This section searches 10 films with (110) faces for a crystal with an electron affinity of 5.19 eV, allowing a deviation of 0.06 eV. Calculations with PBE in GPAW 26.7.0 are carried out for one candidate after another. Before these calculations, the structures had been relaxed with r2SCAN.

The following table summarizes the band gap of the candidates, as obtained in earlier calculations.

| candidate | crystal structure | film | band gap (eV) |
|---|---|---|---|
| CuInS2(110) | I-42d | 9.7 Å | 0.67 |
| SnSeS(110) | Imma | 10.6 Å | 0.62 |
| GaP(110) | zinc blende | 17.5 Å | 1.15 |
| K2SiF6(110) | Fm-3m | 5.7 Å | 6.80 |
| Ag4WO4(110) | I4/mmm | 9.9 Å | 0.98 |
| Al2SbAs(110) | – | 9 Å, As at the surface | 0.92 |
| SnPbO3(110) | Cmcm | 12.4 Å | 1.70 |
| ZnSiP2(110) | I-42d | 5.7 Å | 0.33 |
| Al2SbP(110) | – | 9 Å, P at the surface | 0.77 |
| Cd2Sn3O8(110) | C2/m | 10.9 Å | 1.00 |

In earlier results for films with (110) faces, those with a larger band gap mostly had a smaller electron affinity. The search relies on this trend when choosing candidates.

Starting with Al2SbAs(110), the search obtains an electron affinity of 4.08 eV. The result lies below the target, so the search turns to ZnSiP2(110), whose band gap of 0.33 eV is smaller. Its calculated value is 5.15 eV. Since this result is within the tolerance of the target value, the search among the candidates is complete.